Searching crystals of space group C2 for a wanted value of mean nearest-neighbour distance

We searched among 10 crystals of space group C2 for one with a mean nearest-neighbour distance of 3.031 Å, within 0.050 Å, calculating the mean nearest-neighbour distance of one candidate at a time with LDA in CP2K.

We already had the mean atomic mass for all candidates, as shown in the table.

| candidate | mean atomic mass (u) |
|---|---|
| CO2 | 14.7 |
| Y2ScCu2AgO6 | 46.1 |
| B3SbO6 | 25.0 |
| GeO2 | 34.9 |
| CsRbLa2Si8 | 60.1 |
| SnO2 | 50.2 |
| SiO2 | 20.0 |
| Ca3Mg3N4 | 24.9 |
| Sn4Pb6Te6Se3S | 137.6 |
| Al2Ga2GeSb2Te | 79.6 |

The choice was guided by earlier results for crystals of space group C2: among them, a higher mean atomic mass mostly came with a larger mean nearest-neighbour distance.

Starting with Ca3Mg3N4, we found a mean nearest-neighbour distance of 2.160 Å. The value lay below the target, so the search moved to a higher mean atomic mass. For Al2Ga2GeSb2Te, with 79.6 u, the calculation gave 2.509 Å. The last value fell short of the target, so Sn4Pb6Te6Se3S, with its higher mean atomic mass of 137.6 u, was calculated next, giving 3.006 Å. With the value inside the tolerance around the target of 3.031 Å, this crystal was the answer, found after three runs.